# Target band gap of HfTi2O6 (C222): determination of the pressure

Target: a band gap of 3.91 eV for HfTi2O6 (C222), within 0.01 eV, set by pressure. Runs use PBE in Quantum ESPRESSO. Calculations are available only at 0, 1, 2 and 4 GPa.

At 1 GPa, the first result is 3.77 eV.

The value is too low. With only one run, the direction is unknown, so 4 GPa is tried next and gives 3.91 eV.

The target 3.91 eV is met within the tolerance, which ends the search after two runs.